For Nb2AlC (P6_3/mmc), the c-axis phonon-limited resistivity at 300 K is to be brought to 58.15 μΩ cm, within 0.20 μΩ cm, by varying the strain along [0001] under uniaxial stress. Calculations with PBEsol in the unnamed plane-wave code supply the values. Calculations are available only at 0, +1.2, +2.4 and +3.6 %.

Starting at +3.6 %, the calculation returns 60.81 μΩ cm.
A value too high at the extreme setting leaves settings on one side only. Of these, +2.4 % comes next. Its result is 58.11 μΩ cm.
The search ends here, after two runs. The result is within the tolerance.
Exactly 58.15 μΩ cm would correspond, by interpolation, to about +2.42 %.